The question is which of 13 crystals of space group Cm that contain nitrogen has a volume per atom of 13.69 Å³, within 0.30 Å³. The volume per atom is calculated with PET-OMAD-S in UPET 0.3.1, for one candidate at a time.

For each candidate, the known mean atomic mass is listed below.

```
candidate      mean atomic mass (u)
ZrHfTi2MoN5                    53.1
YScGa2N4                       41.2
Sc5AlN6                        28.0
InAlN2                         42.5
GaIn5N6                        60.7
AlGa5In2As6N2                  67.7
Ga2PN                          46.1
Ga2In4As3N3                    72.1
WMo3N2                         83.3
Ga3AlN4                        36.5
YScIn4N6                       56.4
Ga3InAsN3                      55.1
YAlGaInN4                      44.6
```

The choice is guided by earlier results. For crystals of space group Cm that contain nitrogen, those with a higher mean atomic mass mostly show a larger volume per atom.

The first calculation is for GaIn5N6. Its volume per atom is 14.80 Å³. The value is too high. So the search moves to a lower mean atomic mass. The next candidate is YScIn4N6 (56.4 u), which gives 15.63 Å³. The result for YScIn4N6 goes the wrong way. The mean atomic mass is therefore not the only factor. The search continues. Because the last result is too high, Ga2PN is chosen next for its lower mean atomic mass, 46.1 u. It yields 15.36 Å³. This is too high. So the next candidate should have a lower mean atomic mass. It is Ga3AlN4, with a mean atomic mass of 36.5 u. It gives 11.15 Å³. A straight line through the last two results puts the target at a mean atomic mass of about 42.3 u. Of the candidates left, InAlN2 comes nearest, at 42.5 u. It gives 12.82 Å³. On a straight line through the last two points, the target lies at a mean atomic mass of about 45.6 u. YAlGaInN4, with 44.6 u, is nearest among those left. Its result is 13.73 Å³. This crystal is the one sought. The search took six runs.